### Finding the biaxial strain in the (100) plane that gives Na2CoRuO4 (C2/m) a chosen density of states near the Fermi level

The goal here is to find the biaxial strain in the (100) plane at which Na2CoRuO4 (C2/m) has a density of states near the Fermi level of 0.623 states/eV per atom, within 0.006 states/eV per atom. We answer this with PBE, using the unnamed plane-wave code. Keep in mind that the settings are fixed in advance. Only 0, +0.8, +1.6 and +2.4 % can be used.

The search begins with a run at 0 %, which gives 0.574 states/eV per atom. The first run used a setting at one end of the range, and its value came out too low. Only settings on one side remain, so the next run uses +0.8 %. It gives 0.603 states/eV per atom.

If we draw a straight line through the last two results, it meets the target at roughly +1.35 %. We use the closest setting, +1.6 %, and obtain 0.634 states/eV per atom. No available setting meets the tolerance. The neighbouring settings +0.8 % and +1.6 % give results on either side of 0.623 states/eV per atom, and of these +1.6 % comes closest with 0.634 states/eV per atom. Interpolating linearly between them, the target would be reached at about +1.32 %.